Which of the crystals of space group I-4m2 has the desired effective hole mass?

The question is which of 10 crystals of space group I-4m2 has an effective hole mass of 0.7 mₑ, within 0.1 mₑ. The effective hole mass was calculated for one candidate at a time, with TASK in GPAW 26.7.0. Structural relaxation was carried out separately, with PBEsol, prior to these calculations.

For each candidate, the minimum direct gap from earlier calculations is as follows.

| candidate | minimum direct gap (eV) |
|---|---|
| Cd2HgTe2Se | 1.055 |
| AlGa2N3 | 3.703 |
| Al2GaAs3 | 2.365 |
| Ga3SbP2 | 1.326 |
| Mg2HgTe2Se | 2.007 |
| ScGa2N3 | 3.609 |
| Zn2HgTe2Se | 1.322 |
| KLiMgTe2 | 4.110 |
| GaIn2P3 | 1.993 |
| B3SbP2 | 0.584 |

The choice of the next candidate is guided by earlier results for crystals of space group I-4m2, in which a larger minimum direct gap mostly coincided with a larger effective hole mass.

The first candidate is Mg2HgTe2Se, with a calculated effective hole mass of 0.4 mₑ. Since the result is below the target, I chose a crystal with a larger minimum direct gap, namely ScGa2N3 (3.609 eV), which gave 0.8 mₑ. This crystal is therefore the one that was sought.